Calculations with SevenNet-0 in SevenNet 0.13.0 are used to identify which of 16 cadmium-doped crystals reaches a change in volume per atom of 1.15 %, within 0.10 %. The candidates are treated one at a time. Each candidate's distance to the site's neighbours is known from earlier work of this kind and is shown in the following table.

| candidate | crystal structure | defect | mean distance to neighbours (Å) |
|---|---|---|---|
| AlGa2InO6 | R3 | Cd-doped, cell of 40 atoms | 2.256 |
| InCu3O2 | R-3m | Cd-doped, cell of 24 atoms | 2.339 |
| MgCu2GeTe4 | I-42m | Cd-doped, cell of 32 atoms | 2.834 |
| Al4CuRu | R-3m | Cd-doped, cell of 24 atoms | 2.647 |
| InCuTeS | R3m | Cd-doped, cell of 28 atoms | 2.790 |
| LiGaTe2 | I-42d | Cd-doped, cell of 40 atoms | 2.844 |
| Ti2In5 | P4/mbm | Cd-doped, cell of 28 atoms | 3.090 |
| InF3 | R-3c | Cd-doped, cell of 32 atoms | 2.230 |
| Ta2NbAl12W | Pmmm | Cd-doped, cell of 32 atoms | 2.890 |
| InGaZnO4 | R3m | Cd-doped, cell of 49 atoms | 2.199 |
| GaInHgTe4 | I-4 | Cd-doped, cell of 35 atoms | 2.872 |
| Ga2In2SeS3 | Pm | Cd-doped, cell of 32 atoms | 2.645 |
| FeBi2 | I4/mcm | Cd-doped, cell of 24 atoms | 3.334 |
| Ga2CS | Cm | Cd-doped, +3.6% biaxial strain in the (10-10) plane, cell of 32 atoms | 2.325 |
| AlGaAsN | P3m1 | Cd-doped, −1% biaxial strain in the (0001) plane, cell of 36 atoms | 2.317 |
| GaInSb2 | P-4m2 | Cd-doped, cell of 32 atoms | 2.841 |

The choice of candidates is guided by a trend seen in earlier results for cadmium-doped crystals, in which a larger distance to the site's neighbours is mostly accompanied by a smaller change in volume per atom.

The first calculation, for Cd-doped GaInHgTe4, yields −0.39 %.

Since the value is too low, the next candidate should have a smaller distance to the site's neighbours. Cd-doped InCu3O2, with 2.339 Å, gives −0.05 %.

With the value below the target, Cd-doped InGaZnO4 is chosen for its smaller distance to the site's neighbours of 2.199 Å. Its result is 1.30 %.

The target should lie near a distance to the site's neighbours of 2.215 Å, by a straight line through the last two results. Cd-doped InF3 has 2.230 Å, the nearest value left. The calculation gives 2.93 %.

The result for Cd-doped InF3 moved away from the target, against the rule of thumb, so the distance to the site's neighbours is evidently not all that counts. The search continues. Since the value is too high, the next candidate should have a larger distance to the site's neighbours. Cd-doped Ga2CS, with 2.325 Å, gives 1.24 %.

This is the crystal the search was meant to find, and it took five runs to reach it.